Screening of crystals that contain silicon for a specified effective electron mass

The aim was to find, among 16 crystals that contain silicon, a crystal whose effective electron mass equals 0.447 mₑ to within 0.030 mₑ. Each candidate was calculated in turn using revTPSS in VASP 6.6.1. The structures were not relaxed in this step but had already been optimised with PBEsol. For reference, the previously calculated band gap of each candidate is given in the table.

| candidate | structure | band gap (eV) |
|---|---|---|
| Si7Ge | R3m | 0.483 |
| SiGeSn2O8 | Pm | 1.689 |
| Hf2Si3C5 | R3m | 1.052 |
| Si2GeSnO8 | P3m1 | 2.859 |
| Li4ZrTiSi2O10 | P4mm | 3.432 |
| HfSi2SnO8 | P3m1 | 3.299 |
| Si3Ge3N8 | C2 | 3.059 |
| Si5GeN8 | I-4 | 3.744 |
| SiC | wurtzite | 2.112 |
| LaAlSi2O7 | C2 | 4.771 |
| Si7SnC8 | R3m | 0.407 |
| Si3N4 | I-43d | 4.098 |
| Si2As2O | Cmc2_1 | 1.113 |
| Li2ZrSiO5 | P4/nmm | 4.930 |
| SiAs2O7 | P6_3/m | 3.400 |
| Si5SnC6 | R3 | 2.204 |

The selection relied on a trend seen in earlier results for crystals that contain silicon, in which a larger band gap usually accompanies a larger effective electron mass. The first candidate, Li4ZrTiSi2O10, gave an effective electron mass of 1.843 mₑ. The result lies above the target. The next candidate, Si7SnC8, has a smaller band gap (0.407 eV) and gave 0.448 mₑ. This crystal thus satisfies the target of 0.447 mₑ and concludes the search.